Let us find, among 11 crystals of two elements, one whose bulk modulus is 243.31 GPa within 8.00 GPa. We calculate the candidates one by one with PBE in SIESTA.

From earlier calculations we already know the mean nearest-neighbour distance of every candidate:

```
candidate    structure  mean nearest-neighbour distance (Å)
TcO3         ReO3 type                                1.887
Ru3Mo       Cu3Au type                                2.726
Cu3As       Cu3Au type                                2.663
Si3N4            I-43d                                1.763
InPt3       Cu3Au type                                2.868
SrCd         CsCl type                                3.495
YIn3        Cu3Au type                                3.291
LaH2          fluorite                                2.452
BP            wurtzite                                1.979
KNa          CsCl type                                4.069
SiC        zinc blende                                1.904
```

To choose the next candidate, we use a trend from earlier results for crystals of two elements: where the mean nearest-neighbour distance is larger, the bulk modulus is mostly lower. As a first try we take SiC. The calculated bulk modulus is 214.00 GPa. Being below the target, the result points to a smaller mean nearest-neighbour distance. For Si3N4 (mean nearest-neighbour distance 1.763 Å), the calculation gave 238.62 GPa. So this crystal is the one we were looking for.